Question: which of 12 crystals of space group C2/m has a density of 6.20 g/cm³, within 0.20 g/cm³? The density is calculated one candidate at a time with LDA in SIESTA 5.4.2. The mean atomic mass is already known for every candidate:

```
candidate    mean atomic mass (u)
Li2P3                       21.36
Zr5TiN6                     49.00
Ge2OF5                      32.03
LiZr2BiO6                   49.44
Ga2O3                       37.49
Li2As3                      47.73
Ge4TeSeS2                   70.15
ZrHfSe4                     97.60
Li2N3                       11.18
W2TeS3                      98.58
Zr2HfCo6Si6                 58.87
SnPb4Te3S2                 139.44
```

For crystals of space group C2/m, earlier results link mean atomic mass and density: where the mean atomic mass is higher, the density is mostly higher as well. This sets the order of the search. The first candidate is Zr2HfCo6Si6. Its density comes out as 7.62 g/cm³. Too high, so a crystal with a lower mean atomic mass is next: Ga2O3 (mean atomic mass 37.49 u). It gives 6.03 g/cm³. That is within the tolerance around the target of 6.20 g/cm³, so this crystal is the answer. The search took two runs.